### Which strain along [0001] under uniaxial stress gives B3Sb2N5 (R3m) the desired uniaxial stress

We ask at which strain along [0001] under uniaxial stress the uniaxial stress of B3Sb2N5 (R3m) reaches -8.041 GPa, within 0.600 GPa. PBEsol calculations in VASP answer this. Calculations are available only at -2, -1, +1 and +2 %.

At +2 %, the result is 4.333 GPa. Because more stretching needs more tensile stress, a result that is too high points to -1 %. That setting gives -3.721 GPa.

The last two runs suggest, by a straight line, about -2.6 %. The closest setting we can use is -2 %. It yields -8.432 GPa. The tolerance is met, and the search ends here.